### Biaxial strain in the (010) plane and the density of MnAlIn (Fmmm)

This entry tracks a search over biaxial strain in the (010) plane for MnAlIn (Fmmm). The target is a density of 5.99 g/cm³ within 0.01 g/cm³, and each run uses PET-OMat-S in UPET. Available settings for the runs: -2.4, -1.6, -0.8 and 0 %, and no others.

A first run is made at 0 % and gives 5.91 g/cm³. Current result is too low, and stretching a crystal usually lowers its density. That points to -1.6 %, which comes out at 6.07 g/cm³. Fitting a straight line to the last pair of runs points to about -0.80 %. At -0.8 %, the nearest setting on offer, the result is 5.99 g/cm³. Close enough to 5.99 g/cm³. Done after three runs.